The lattice parameter b of Zn2Cu4GeSnSe8 (C2) was to be brought to 11.181 Å, within 0.005 Å, by choice of the pressure. The runs used r2SCAN in VASP. Runs were possible only at the following settings: 0, 0.5, 1 and 1.5 GPa.

At 0 GPa, the first run gave 11.248 Å. The value so far was too high. Since pressure usually shortens the lattice parameters, the next run used 0.5 GPa, which gave 11.221 Å. The step had helped but fell short, and a run further on at 1 GPa gave 11.195 Å. A linear estimate from the last two runs put the target at about 1.27 GPa. The run was made at 1.5 GPa, the nearest available, and gave 11.170 Å. No setting met the tolerance. The target of 11.181 Å lay between the results for the neighbouring settings 1 GPa and 1.5 GPa, but neither was close enough. The closer of the two was 1.5 GPa, with 11.170 Å. A straight line between the two results reached the target at about 1.28 GPa.